**Finding the share of Ti replaced by V that gives Ti2N (rutile) a chosen lattice parameter c**

The goal here is to find the share of Ti replaced by V at which Ti2N (rutile) has a lattice parameter c of 2.966 Å, within 0.002 Å. We answer this with PBEsol, using the unnamed plane-wave code. Calculations are available at 0, 6.25, 12.5 and 25 % and at no other settings.

As a starting point, we take 0 %. The result is 3.003 Å. The first run was made at an extreme setting, and the result was above the target. This leaves settings on one side only. We therefore try 12.5 % next and obtain 2.983 Å.

From the last two runs, a linear estimate gives about 23.1 %. The run at 25 %, the nearest setting available, yields 2.967 Å. This is within the tolerance, so the search ends after three runs.